The aim was to find, among 9 crystals of three elements, one whose mean nearest-neighbour distance is 2.7781 Å to within 0.0200 Å, calculating candidates one after another with optB88-vdW in VASP 6.6.1.

For each candidate the mean atomic mass was known beforehand, as the table shows.

```json
[
  {"candidate": "ZrNb2C3 (P-3m1)", "mean atomic mass (u)": 52.2},
  {"candidate": "Y2AlN3 (P6_3mc)", "mean atomic mass (u)": 41.1},
  {"candidate": "Ta3W3N4 (P4mm)", "mean atomic mass (u)": 115.0},
  {"candidate": "InCuPd2 (P3m1)", "mean atomic mass (u)": 97.8},
  {"candidate": "TiNbN2 (P-6m2)", "mean atomic mass (u)": 42.2},
  {"candidate": "CrAlMo (I4mm)", "mean atomic mass (u)": 58.3},
  {"candidate": "HfTiC2 (R-3m)", "mean atomic mass (u)": 62.6},
  {"candidate": "Hg3Te2Se (P3m1)", "mean atomic mass (u)": 156.0},
  {"candidate": "CoNiSe3 (R-3)", "mean atomic mass (u)": 70.9}
]
```

For crystals of three elements, earlier results show a larger mean nearest-neighbour distance mostly where the mean atomic mass is higher, so this trend guides the search. We started with CrAlMo, which gives 2.5658 Å. The value is below the target, and the next candidate therefore has a higher mean atomic mass. For InCuPd2, with 97.8 u, the result is 2.6936 Å. The last two results, taken on a straight line, call for a mean atomic mass near 123.9 u, and the best match remaining, Ta3W3N4 with 115.0 u, gives 2.1929 Å. Against the rule of thumb, Ta3W3N4 took the value further from the target, which shows that the mean atomic mass alone does not decide the outcome. The search went on. Since the result is too low, we chose Hg3Te2Se, whose mean atomic mass is higher at 156.0 u, and obtained 2.7902 Å. The target, 2.7781 Å, is thus matched within the tolerance, and the search ends with this crystal after four runs.